Goal: the strain along [001] under uniaxial stress at which the band gap of ScInN2 (P4/mmm) reaches 1.11 eV, within 0.01 eV. Calculations use G0W0@PBE in VASP. Structures come from an earlier relaxation with PBEsol. The available settings are 0, +1, +2 and +3 %. No others can be run.

Starting point: +3 %. Result: 1.01 eV. An extreme setting was used for the first run. The value it gave was too low. The search can only move one way from there. +2 % came next. It gave 1.07 eV. A straight line through the last two runs reaches the target at about +1.3 %. The nearest available setting is +1 %. It gives 1.13 eV. The search ends without a match. Settings +1 % and +2 % bracket the target of 1.11 eV. Neither is close enough. +1 % comes closest, with 1.13 eV. Interpolating between the two gives about +1.3 %.